# Finding the pressure that gives InAg3 (Cu3Au type) a chosen shear modulus

Let's find the pressure at which the shear modulus of InAg3 (Cu3Au type) hits 27 GPa, within 1 GPa. We use UPET with PET-OMAD-S for each run. The list of possible settings is short: 0, 2.5, 5 and 7.5 GPa. Nothing outside that list can be run.

First we try 7.5 GPa. The result is 30 GPa. Since the first run sat at one end of the range and its value was already too high, there is only one direction left to go. So we move to 5 GPa, which gives 27 GPa. Close enough, so no further runs are needed.